A search of crystals that contain tellurium for a chosen minimum direct gap

Which of 9 crystals that contain tellurium comes to a minimum direct gap of 1.2 eV, give or take 0.1 eV? To find out, MS2 calculations in GPAW are run for one candidate at a time. Atomic positions and cells were taken from a prior relaxation with PBEsol. What is known beforehand is the mean atomic mass of each candidate, as given below.

<table>
<tr><th>candidate</th><th>structure</th><th>mean atomic mass (u)</th></tr>
<tr><td>TlBiTe2</td><td>R-3m</td><td>167</td></tr>
<tr><td>MgZnTe2</td><td>P-4m2</td><td>86</td></tr>
<tr><td>Sn2Pb3Te4Se</td><td>Cm</td><td>145</td></tr>
<tr><td>GeTeO4</td><td>Cmmm</td><td>44</td></tr>
<tr><td>NaBiTeSe</td><td>P3m1</td><td>110</td></tr>
<tr><td>HgTe</td><td>P3_221</td><td>164</td></tr>
<tr><td>TiPbTeO2</td><td>P4mm</td><td>83</td></tr>
<tr><td>NaAsTeSe</td><td>P3m1</td><td>76</td></tr>
<tr><td>ZnTeO4</td><td>F-43m</td><td>43</td></tr>
</table>

Earlier results for crystals that contain tellurium point to a tendency for the minimum direct gap to be smaller when the mean atomic mass is higher, and the search makes use of this. The calculation for MgZnTe2, the first candidate, yields a minimum direct gap of 2.0 eV. As the result is too high, the search moves to a higher mean atomic mass and takes Sn2Pb3Te4Se (145 u), which comes out at 0.2 eV. The last two results, taken on a straight line, point to a mean atomic mass of about 112 u, so NaBiTeSe is chosen, whose mean atomic mass of 110 u is closest among those left. It gives 0.8 eV. The search ends here without a match. Taken together, the results so far and the rule that guided the search place the mean atomic mass of the wanted crystal between 86 u and 110 u, yet none of the untried candidates falls in that range. The closest value found was that of NaBiTeSe, at 0.8 eV.